## Searching films that contain phosphorus for a target electron affinity

This section searches 16 films that contain phosphorus for an electron affinity of 4.01 eV within 0.03 eV. Each candidate is calculated in turn with PBEsol in VASP. For the structures, we rely on a prior relaxation with PBE. For each candidate, the band gap is already known from earlier calculations:

```
candidate	crystal structure	film	band gap (eV)
AlInP2(11-20)	R3m	8.1 Å	1.44
NaSrP(10-10)	P-62m	20.0 Å	0.61
ZnGeP2(110)	I-42d	7.8 Å	0.67
LiP5(100)	Pna2_1	5.3 Å	0.65
Al4SbAsP2(010)	Cm	4.1 Å	1.92
In2BSb2P(11-20)	P3m1	8.4 Å	0.29
Al2GaIn2P5(11-20)	R3m	4.0 Å	1.99
BaPSe3(010)	P2_1/c	8.1 Å	0.15
Ga2PN(11-20)	P3m1	7.1 Å	1.00
AlIn4P5(11-20)	R3m	8.3 Å	1.37
Al2In3P5(11-20)	R3m	4.1 Å	1.97
In4SbAsP2(010)	Cm	10.9 Å	0.68
Al2PN(11-20)	P3m1	8.7 Å	1.05
GaIn2As2P(11-20)	P3m1	4.2 Å	1.62
In5Sb3P2(110)	–	12 Å, P at the surface	0.25
In5AsP4(11-20)	R3m	8.5 Å	1.08
```

For films that contain phosphorus, earlier results link a larger band gap to a mostly smaller electron affinity, and the search relies on this link.

We calculate Ga2PN(11-20) first and obtain 4.38 eV. The value exceeds the target, so we move to AlIn4P5(11-20), whose band gap of 1.37 eV is larger. It gives 3.99 eV. The value lies within the tolerance, so this is the crystal in question and no further candidates need checking.